For Al2GaInO6 (Cm), the task is to find the biaxial strain in the (010) plane at which the band gap equals 3.17 eV to within 0.01 eV. The runs below are r2SCAN calculations done in the unnamed code. You may choose only among -0.8, 0, +0.8 and +1.6 %, since no other settings can be run.

We start at −0.8 %. This gives 3.31 eV.

The first run was made at an extreme setting, and the result was above the target. This leaves settings on one side only. We therefore try 0 % next and obtain 3.17 eV. Since this is close enough to 3.17 eV, the search is complete.